### Solution: the pressure needed for a given product of resistivity and mean free path of Pb (fcc)

At which pressure does the product of resistivity and mean free path of Pb (fcc) reach 7.93 ×10⁻¹⁶ Ω m², within 0.02 ×10⁻¹⁶ Ω m²? Calculations with PBEsol in GPAW answer this. Calculations can only be carried out at the following settings: 0, 1, 2 and 3 GPa.

We start at 3 GPa. The result is 7.51 ×10⁻¹⁶ Ω m².

Next comes 1 GPa, which gives 7.77 ×10⁻¹⁶ Ω m². It is chosen because the first run, made at the extreme setting, gave a value that was too low, so only settings on the opposite side are left to try.

A linear estimate based on the last two runs gives about -0.2 GPa. Running at the nearest setting, 0 GPa, yields 7.92 ×10⁻¹⁶ Ω m².

The search is therefore complete after three runs, with the result within the tolerance.